Biaxial strain in the (001) plane as a handle on the refractive index at 193 nm of Cu2HgSnSe4 (I-42m)

We look for the biaxial strain in the (001) plane that gives Cu2HgSnSe4 (I-42m) a refractive index at 193 nm of 2.064, within 0.006, using r2SCAN calculations in VASP. Keep in mind that calculations are possible at -1.2, 0, +1.2 and +2.4 % only.

At 0 %, the first run gives 2.052. With the result below the target and only one run done, the direction is unclear. A run at +2.4 % gives 2.087.

Drawing a straight line through the last two results gives an estimate of about +0.8 %. We run at +1.2 %, the nearest available setting, and get 2.081. In the end, neither 0 % nor +1.2 % gives a result within the tolerance, although 2.064 lies between their results and the two settings are neighbours. The closer one is 0 %, at 2.052. A straight line through both results hits the target near +0.5 %.